For HgTe (wurtzite), we search for the thickness of a film with (11-20) faces that yields an electron affinity of 3.836 eV within 0.050 eV, running PBEsol calculations in PySCF 2.15.1. Only the settings 4.6, 6.9, 9.2 and 11.5 Å enter the calculations, so the answer must come from among them.

The search starts at 4.6 Å, where the result is 3.051 eV.
The initial run, at the extreme setting, undershoots. Since nothing lies further out, the search continues inward with 6.9 Å, which returns 3.666 eV.
The direction is right, but the step falls short. At 9.2 Å, further along, we obtain 3.846 eV.
With this result inside the tolerance, the search concludes.